CO2 (rutile): band gap controlled by pressure

The target is a band gap of 8.35 eV for CO2 (rutile), to within 0.01 eV. The setting varied is pressure, and each run uses HSE06+D3 in VASP. The data cover the settings 0, 0.5, 1, 1.5 and 2 GPa and no others.

At 1 GPa, the starting point, the result is 8.38 eV. Since one run cannot show the direction, a second is made at 2 GPa after this high value. It returns 8.42 eV. Going the other way, to 0.5 GPa, gives 8.35 eV. With that, the result lies within the tolerance, and the search stops after three runs.